## Finding the biaxial strain in the (0001) plane that gives Ru (hcp) the wanted basal-plane Drude plasma energy

Here's a search for the biaxial strain in the (0001) plane at which Ru (hcp) has a basal-plane Drude plasma energy of 8.613 eV (tolerance 0.030 eV). All runs are r2SCAN, done in the unnamed code. Runs are limited to -3, -2, -1 and 0 %, and no other settings are available.

The first setting tried is -2 %, which gives 9.081 eV.

The value is above the target, but a single run doesn't show the direction. A second run at -3 % gives 9.309 eV.

A straight-line fit to the last two runs points to about +0.1 %. The nearest setting is 0 %, with a result of 8.627 eV.

Good enough, as it's inside the tolerance, and the search ends there.